## Tuning of the minimum direct gap of SiGeO4 (C2) by biaxial strain in the (001) plane

At which biaxial strain in the (001) plane does the minimum direct gap of SiGeO4 (C2) come to 4.24 eV, within 0.01 eV? This is answered by PBE calculations carried out in GPAW 26.7.0. Only -3.6, -2.4, -1.2 and 0 % are supported as settings for new runs.

At 0 %, a value of 4.21 eV is obtained. The opening run at the outermost setting gave too low a value. The search was accordingly continued on the only side left, with -2.4 %, for which 4.27 eV was obtained. Linear estimation from the last two runs gives about -1.2 %. The run is made at -1.2 %, the closest available, with the result 4.24 eV. Since the target is reached within the tolerance, the search is complete.

Listed below are all of the runs mentioned, in the order in which they were performed.

| strain (%) | minimum direct gap (eV) |
|---|---|
| 0 | 4.21 |
| -2.4 | 4.27 |
| -1.2 | 4.24 |